The volume per atom of SnPbP2 (R3m) should come to 32.257 Å³, within 0.100 Å³. The question is which biaxial strain in the (0001) plane achieves this, and r2SCAN+D3(BJ) calculations in VASP settle it. The calculations could be run only at 0, +1.5, +3 and +4.5 %.

The first run, at 0 %, gives 30.855 Å³.

The result is too low. Basic physics says that stretching a crystal usually gives it more volume. This makes +1.5 % the sensible next setting. It returns 31.557 Å³.

A straight line through the last two runs reaches the target at about +3.0 %. The nearest available setting is +3 %, which gives 32.200 Å³.

This meets the target closely enough, and the search ends.